Searching among crystals of three elements for a chosen minimum direct gap

We search 14 crystals of three elements for one with a minimum direct gap of 4.1 eV, give or take 0.2 eV, running LDA in GPAW for one candidate at a time.

Below, the table gives each candidate with its volume per atom from earlier calculations.

| candidate | volume per atom (Å³) |
|---|---|
| Si2GeO6 (C2) | 12.5 |
| CsICl2 (R-3m) | 31.2 |
| Sr3BiN (Pm-3m) | 26.8 |
| BaLiAs (P6_3/mmc) | 25.7 |
| MgZn2Se3 (Imm2) | 22.7 |
| GaBO3 (R-3c) | 8.5 |
| GeSnO4 (Cmmm) | 10.5 |
| Al5InN6 (P-3m1) | 8.8 |
| K5TeCl3 (P-62m) | 42.3 |
| Mg3ICl5 (P31m) | 23.5 |
| ZnBeS2 (R3m) | 16.2 |
| ScAgI4 (P2/m) | 32.2 |
| Tl2TeCl6 (Fm-3m) | 25.4 |
| MgZnO2 (Pmc2_1) | 11.4 |

For crystals of three elements, earlier results link a larger volume per atom to a smaller minimum direct gap in most cases. That guides which candidate comes next.

We begin the search at K5TeCl3, which yields 0.4 eV. That is too low, so we move to a crystal with a smaller volume per atom: ZnBeS2, at 16.2 Å³. It gives 3.3 eV. A straight line through the last two results puts the target at a volume per atom of about 9.0 Å³. Of the candidates left, Al5InN6 comes nearest (8.8 Å³) and gives 3.5 eV. Since the value is too low, we try GaBO3, which has a smaller volume per atom (8.5 Å³). Result: 4.2 eV. That matches 4.1 eV, and the search ends with this crystal after four runs.